The task was to find the biaxial strain in the (0001) plane at which the density of In3BiO6 (R3) reached 7.557 g/cm³, within 0.010 g/cm³. This was answered with calculations using MACE-MPA-0 in MACE 0.3.16. Calculations were possible only at -1, 0, +1 and +2 %, so the search was restricted to these settings.

At -1 %, the first calculation gave 7.725 g/cm³. The value at that point was too high. Since stretching a crystal usually lowers its density, the next run used 0 %, which gave 7.660 g/cm³.

From the last two runs, a linear estimate placed the target near +1.6 %. We used the closest available setting, +2 %, and obtained 7.526 g/cm³. Since the target fell between the values at 0 % and +2 %, we chose +1 %, which lies between them, and obtained 7.594 g/cm³. The target of 7.557 g/cm³ lay between the results for +1 % and +2 %, but neither came within the tolerance. The closest was +2 %, with 7.526 g/cm³. A straight line between the two results reached the target at about +1.5 %.